We look for the pressure at which InCuSn (I4mm) has a volume per atom of 21.773 Å³, within 0.050 Å³, and run PBE calculations in SIESTA to find it. Runs exist only at the following settings: 0, 1, 2 and 3 GPa.

At 2 GPa, the first calculation yields 20.978 Å³.

So far the result is too low. Because pressure lowers the volume per atom, the next run uses 1 GPa and obtains 21.350 Å³.

A straight line through the last two runs reaches the target at about -0.1 GPa. The nearest available setting is 0 GPa, which gives 21.771 Å³.

This lies within the tolerance, so the search stops.

Here, in chronological order, are all the runs covered above.

| pressure (GPa) | volume per atom (Å³) |
|---|---|
| 2 | 20.978 |
| 1 | 21.350 |
| 0 | 21.771 |